We search 9 crystals that contain nitrogen for a minimum direct gap of 4.4 eV within 0.1 eV. The minimum direct gap of each candidate is calculated separately with PBE in VASP 6.6.1. The geometries used here come from an earlier relaxation with PBEsol. The table gives the known mean atomic mass for every candidate.

\begin{tabular}{lrr}
\hline
candidate & structure & mean atomic mass (u) \\
\hline
Sc3Al2InN6 & Cm & 32.31 \\
Hf2N2O & C2/m & 80.20 \\
ScAlInN3 & Imm2 & 38.13 \\
YGaN2 & P3m1 & 46.66 \\
YSc2GaN4 & C2/m & 38.07 \\
Si2CN4 & Aea2 & 17.74 \\
YScAl4N6 & Cm & 27.15 \\
Si2GeN4 & Pm & 26.40 \\
Ti2SeN2 & Cmc2\_1 & 40.54 \\
\hline
\end{tabular}

For crystals that contain nitrogen, earlier results link the mean atomic mass to the minimum direct gap. Those with a higher mean atomic mass mostly have a smaller minimum direct gap. The search makes use of this trend.

The first calculation, for Si2GeN4, gives 3.8 eV. The result is below the target. A lower mean atomic mass is chosen next: Si2CN4, with 17.74 u, which gives 4.4 eV. The crystal therefore meets the target. No further candidates were examined.